Calculations with GPAW at the PBEsol level are used to find the strain along [11-20] under uniaxial stress at which V2N (P-31m) has a transverse strain of 0.14 % ± 0.03 %. The permitted settings are -1, -0.5, +0.5 and +1 %. No other values can be requested.

The first run, at +1 %, gives -0.27 %. The current value is too low. Since a crystal that is stretched in one direction usually shrinks across it, the next setting is +0.5 %, which gives -0.14 %. Fitting a straight line to the last two results puts the target near -0.58 %. The run at -0.5 %, the closest available setting, gives 0.14 %. The result matches 0.14 % within the tolerance. The search ends after three runs.